Screening point defects in crystals that contain nitrogen by defect formation energy

There are 11 candidates, all point defects in crystals that contain nitrogen. The goal is a defect formation energy of 5.2 eV, with a tolerance of 0.2 eV. Calculations use PBEsol in VASP, one crystal at a time. The outward shift of the neighbours of every candidate is known from earlier calculations. It is listed below.

| candidate | crystal structure | defect | mean outward shift of neighbours (Å) |
|---|---|---|---|
| Nb6C5N | P-31m | C vacancy (site 1 of 3), cell of 35 atoms | 0.06 |
| Nb2WCN2 | P3m1 | N vacancy (next to 6 Nb), cell of 23 atoms | 0.02 |
| Y2ScAlN4 | R3m | N vacancy (next to 6 Y), cell of 31 atoms | 0.05 |
| Zr2HfCN2 | P-3m1 | Zr vacancy, cell of 23 atoms | 0.09 |
| Sc3Ga2N5 | C2/m | Ga vacancy, cell of 29 atoms | 0.16 |
| InN | I4/mmm | N vacancy, −2.4% biaxial strain in the (001) plane, cell of 31 atoms | 0.01 |
| MgSnN2 | R3m | Mg-on-Sn antisite, cell of 28 atoms | 0.01 |
| Sc3GaIn3N7 | R3m | N vacancy (site 2 of 7), cell of 41 atoms | 0.08 |
| Hf3CN2 | C2/m | Hf vacancy (site 1 of 4), cell of 23 atoms | 0.09 |
| GaInN2 | P3m1 | N vacancy (next to 1 Ga and 3 In), cell of 35 atoms | -0.08 |
| TaNbN2 | Pmma | Nb vacancy, cell of 31 atoms | 0.07 |

Earlier results cover point defects in crystals that contain nitrogen. In these, the defect formation energy is mostly higher where the outward shift of the neighbours is larger. The search uses this as a guide. The N vacancy in InN is calculated first. It gives 1.8 eV. Too low. The Zr vacancy in Zr2HfCN2, with a larger outward shift of the neighbours of 0.09 Å, comes next. It yields 5.3 eV. The Zr vacancy in Zr2HfCN2 gives 5.3 eV. This meets the target, after two runs.